## Tuning the density of ZrN (NiAs type) through the share of N replaced by C

We searched for the share of N replaced by C that gave ZrN (NiAs type) a density of 7.10 g/cm³, within 0.03 g/cm³. The calculations used MACE-MPA-0 in MACE. We could run the calculations at 0, 33.3, 66.7, 83.3 and 100 % and at no other settings.

A first run at 66.7 % came out at 6.78 g/cm³. The value lay below the target. One run could not tell us which way to move. At 33.3 %, we got 6.94 g/cm³.

We had moved the right way, though not enough. A run at 0 % gave 7.12 g/cm³. That met the tolerance. The search was over after three runs. Interpolating between the runs, exactly 7.10 g/cm³ would have been reached at about 3.7 %.